This section seeks the share of Al replaced by Sc that brings the Young's modulus of AlN (zinc blende) to 214.62 GPa, within 9.00 GPa. The calculations are done with PET-OMat-S in UPET 0.3.1. Only the settings 0, 25, 50, 75 and 100 % were available for the runs.

Starting at 100 %, the calculation gives 131.48 GPa. Because the opening run already used the outermost setting and came out too low, the search could move in one direction only. The next run used 50 %, with the result 165.54 GPa. The direction was right but the step too small, so the run continues further at 25 %, which yields 214.43 GPa. Since this result is close enough to the target of 214.62 GPa, the search ends.